# The shear modulus of crystals that contain tin: looking for a match

The task is to find, among 10 crystals that contain tin, a crystal with a shear modulus of 19.42 GPa give or take 2.00 GPa. We work through the candidates one by one, using r2SCAN in VASP.

From earlier calculations, we already know the mean nearest-neighbour distance of each candidate. The table below lists these values.

```
candidate	structure	mean nearest-neighbour distance (Å)
Si2SnC3	P6_3mc	1.9164
SiSn	P-6m2	2.4853
Cd2SnO4	Imma	2.1190
K2GeSnSb2	P3m1	3.0637
SiGe4Sn3	P-43m	2.5246
Si4GeSn3	P-43m	2.5052
Sn2TeS	P4/mmm	3.0626
Au2Sn	I4/mmm	2.7866
Si5Sn	P3m1	2.3863
SnTe	NiAs type	3.2125
```

For crystals that contain tin, earlier results point to an opposite trend: a larger mean nearest-neighbour distance mostly means a lower shear modulus. That trend guides our choice.

Our first calculation is for SiGe4Sn3, with a result of 40.61 GPa. Too high. The next candidate should have a larger mean nearest-neighbour distance, so we pick Au2Sn, with 2.7866 Å, and get 19.27 GPa. That does it: Au2Sn gives 19.27 GPa, close enough to 19.42 GPa, and we needed two runs.